## Selection by formation energy within crystals that contain indium

A search was undertaken among 10 crystals that contain indium for a formation energy of -0.709 eV/atom, within 0.060 eV/atom. Candidates are treated individually, with vdW-DF-cx in SIESTA 5.4.2. For all candidates the mean atomic mass is available in advance. The values are as follows.

```
candidate     structure  mean atomic mass (u)
In2Si      antifluorite                  85.9
InCuAgIr           Pmmm                 119.6
GaInO2             Cmmm                  54.1
LaIn3        Cu3Au type                 120.8
GaInS2            P-6m2                  62.2
In2AsP              R3m                  83.9
InSe          NiAs type                  96.9
GaInSb2            R-3m                 107.0
InBiSO2            I4mm                  77.6
AlGaIn2O6            R3                  42.2
```

For crystals that contain indium, a higher mean atomic mass has mostly been accompanied by a higher formation energy in earlier results. This relation is used to direct the search. The first candidate is InSe, whose formation energy comes out as -0.468 eV/atom. Since the value exceeds the target, the next candidate was chosen with a lower mean atomic mass. This is In2AsP, at 83.9 u, and the result was -0.173 eV/atom. Contrary to the guiding tendency, In2AsP led away from the target, which suggests that factors other than mean atomic mass play a part. Further candidates are examined below. As the value is too high, the search moved to a lower mean atomic mass, taking GaInS2 (62.2 u). The outcome was -0.736 eV/atom. As this agrees with the target of -0.709 eV/atom, the crystal in question is the one sought, found after three runs.